## Finding the biaxial strain in the (001) plane at which MgZn2Cd2Te5 (Imm2) reaches a target volume per atom

We want a volume per atom of 30.97 Å³ for MgZn2Cd2Te5 (Imm2), within 0.05 Å³. The setting to change is the biaxial strain in the (001) plane. All runs are PET-OMAD-S calculations in UPET. The available settings are -2, -1, 0, +1 and +2 %. Runs at any other setting are not possible.

The first run, at 0 %, gives 31.48 Å³. With the value too high, and knowing that stretching a crystal usually gives it more volume, we choose -1 %. This run gives 31.23 Å³. By a straight line through the last two runs, the target lies near -2.0 %. The nearest setting is -2 %. It yields 30.97 Å³. The value matches 30.97 Å³ within the tolerance, and no further run is needed.